The volume per atom of Si11Sn (Cm) depends on the strain along [001] under uniaxial stress. We look for the strain along [001] under uniaxial stress that gives 20.94 Å³, within 0.01 Å³. For this we run PET-OMAD-S calculations in UPET. The calculations can be done only at -2.25, -1.5, -0.75 and 0 %.

We begin with 0 %. This gives 21.03 Å³.

The last result was too high. The next step follows from the fact that stretching a crystal usually gives it more volume. We therefore try -0.75 %. The run gives 20.95 Å³.

The run at -0.75 % gives 20.95 Å³. That is close enough to 20.94 Å³. We needed two runs in total.